The question was at which biaxial strain in the (11-20) plane the mean nearest-neighbour distance of NaTaN2 (R-3m) would be 2.160 Å, with a tolerance of 0.002 Å. It was answered by runs with r2SCAN in VASP. Calculations could be carried out only at -2.4, -1.6, -0.8 and 0 %.

A first calculation at 0 % yielded 2.204 Å. The result up to this point was too high. Because stretching a crystal usually moves its atoms apart, the setting was changed to -0.8 %. This gave 2.190 Å. The straight line through the two most recent results crossed the target near -2.51 %. At -2.4 %, the nearest available setting, the result was 2.161 Å. With this value inside the tolerance, the search was complete after three runs.